Finding the right share of Nb replaced by Hf for a target lattice parameter a in Nb3B2 (P4/mbm)

At which share of Nb replaced by Hf does the lattice parameter a of Nb3B2 (P4/mbm) come to 6.408 Å, within 0.010 Å? I tried to answer this with HISS calculations in the unnamed plane-wave code. The settings available to me were limited to 0, 16.7, 50, 83.3 and 100 %.

At 50 %, the result is 6.340 Å.

Too low, but a single run does not show which way the value moves. A second run at 16.7 % gives 6.215 Å.

The linear estimate from the last two runs is about 68 %. The nearest setting I can use is 83.3 %, which gives 6.412 Å.

This is within the tolerance, so the search is over.